For a set of 8 crystals of space group I-42m, the task is to find one with a band gap of 3.894 eV, within 0.060 eV. Candidates are calculated one by one with r2SCAN in GPAW. For every candidate, the mean atomic mass is known beforehand, as shown below.

| candidate | mean atomic mass (u) |
|---|---|
| MgCu2GeSe4 | 67 |
| MgAg2GeSe4 | 79 |
| KScNb2O6 | 37 |
| HfSn3Se8 | 97 |
| Cu2HgSnS4 | 72 |
| K3TaO8 | 36 |
| MgAu2GeSe4 | 101 |
| Al4Sb3As | 69 |

Among crystals of space group I-42m, a higher mean atomic mass has mostly come with a smaller band gap in earlier results. The search used this to decide which candidate to try.

The first candidate is Cu2HgSnS4, and its band gap comes out as 0.000 eV.

Because this is too low, we move to a lower mean atomic mass and calculate K3TaO8, whose mean atomic mass is 36 u. This gives 3.862 eV.

This crystal is therefore the one the search was looking for.